The biaxial strain in its plane is sought at which ZrS2 (single layer) has a maximum zone-centre phonon frequency without LO shift of 345 cm⁻¹, with a tolerance of 1 cm⁻¹. Calculations with GFN1-xTB in tblite 0.8.0 decide the question. Runs can be performed at -1.5, 0, +1.5 and +3 %, and at no other setting.

Run 1: at 0 %, result 341 cm⁻¹.

This is too low. A single run does not show the direction of change, so a second run is made at -1.5 %, giving 344 cm⁻¹. With this result the target of 345 cm⁻¹ is reached within the tolerance, and the search stops.